Our question concerns Ge (diamond): what biaxial strain in the (001) plane brings its mean nearest-neighbour distance to 2.4963 Å, give or take 0.0020 Å? To find out, we run rev-vdW-DF2 calculations in Quantum ESPRESSO 7.5. You are limited to the settings 0, +1.2, +2.4 and +3.6 %, and no runs can be made at values in between.

The first calculation, at 0 %, yields 2.4717 Å. Our current result is too low, and we know that stretching a crystal usually moves its atoms apart. This tells us which side of the range to search, and the next run, with +2.4 %, gives 2.4970 Å.

This is close enough to 2.4963 Å, so the answer is +2.4 %, where we obtain 2.4970 Å. The search took two runs. Interpolated between the runs, the setting for exactly 2.4963 Å comes out at around +2.33 %.